### Tuning the ionisation energy of BP (wurtzite) by thickness of a film with (11-20) faces

The question addressed is which thickness of a film with (11-20) faces brings the ionisation energy of BP (wurtzite) to 5.762 eV, within 0.030 eV. Answers are obtained from PBE calculations carried out in VASP. Calculations are available only at the following settings: 4.8, 8, 11.2 and 14.4 Å.

At 11.2 Å, the initial calculation yields 5.431 eV. The result lies below the target. To establish which way to proceed, the calculation is repeated at 8 Å, with the result 5.650 eV. Although the change was in the right direction, the target was not reached. Continuing to 4.8 Å yields 5.757 eV. This agrees with the target of 5.762 eV within the tolerance, and the search ends after three runs.